Calculations with r2SCAN+rVV10 in VASP 6.6.1 are used to determine the strain along [110] under uniaxial stress at which BaSn2PbO6 (P4/mmm) has a mean nearest-neighbour distance of 2.1979 Å, within 0.0005 Å. Calculations are available only at -1.6, -0.8, 0, +0.8 and +1.6 %, so the question can be answered only for these settings.

At 0 %, the initial calculation yields 2.2063 Å.

As the result is too high and stretching a crystal usually moves its atoms apart, the search moves to −1.6 %. That run gives 2.1978 Å.

That value is acceptable, and the search is complete.

From interpolation between the runs, a value of exactly 2.1979 Å is expected at about −1.581 %.